Finding the strain along a shortest lattice vector under uniaxial stress that gives SnO (single layer) a chosen band gap

At which strain along a shortest lattice vector under uniaxial stress does the band gap of SnO (single layer) reach 3.891 eV, within 0.004 eV? Calculations with HSEsol in VASP answer this. Before these calculations, all structures had been relaxed with PBE. The choice is limited to 0, +1.2, +2.4 and +4.8 %, since runs are possible only there.

The first run, at +4.8 %, gives 3.766 eV. Too low at the end of the range: the first run leaves only one side to search. Running +1.2 % next gives 3.879 eV. Right direction, not far enough: the next run, at 0 %, gives 3.890 eV. The result is within the tolerance, and no further run is needed.